**A target density among crystals of space group I4/mmm**

The target is a density of 8.232 g/cm³, with a tolerance of 0.500 g/cm³. We compute candidates from 10 crystals of space group I4/mmm one after the other, using r2SCAN in VASP 6.6.1. For each candidate we already know the mean atomic mass, given below:

```
candidate      mean atomic mass (u)
K2MgF4                        25.50
SrSe2                         81.85
Cd                           112.41
GaAu2                        154.55
KAg2BN2                       48.94
Na2PtH4                       35.01
Sr2CaN2                       48.67
Ba2MnCu2Se2O2                 71.85
Hf2Au                        184.65
HfV3N4                        48.42
```

Among crystals of space group I4/mmm, a higher mean atomic mass mostly goes with a higher density, according to earlier results. We use this to pick the next candidate.

Candidate one is GaAu2, which yields 15.030 g/cm³. Too high. Next comes Ba2MnCu2Se2O2, with a lower mean atomic mass of 71.85 u. We obtain 6.361 g/cm³. Drawing a straight line through the last two results, we expect the target at a mean atomic mass of about 89.70 u. The nearest candidate left is SrSe2 (81.85 u), which yields 4.401 g/cm³. The rule of thumb fails for SrSe2, so more than the mean atomic mass matters here. We go on with the search. To raise the result, we pick Cd, whose mean atomic mass is higher at 112.41 u. The calculation gives 8.388 g/cm³. This crystal is the one the search looks for, and the search ends after four runs.